Target for this series: a minimum direct gap of 1.461 eV for WMo3S8 (Pmm2), within 0.030 eV, by adjusting the biaxial strain in the (010) plane. Calculations are done with r2SCAN+rVV10 in VASP 6.6.1. Only the settings 0, +1, +2 and +3 % were available for the calculations.

The initial run at 0 % returned 1.667 eV. Because the first run was made at the extreme setting and its result was too high, the search can proceed in one direction only. The run at +2 % followed and gave 1.298 eV.

A straight line through the last two runs reaches the target at about +1.1 %. The nearest available setting, +1 %, gave 1.474 eV. This result falls within the accepted tolerance around the target of 1.461 eV. No further setting was tested.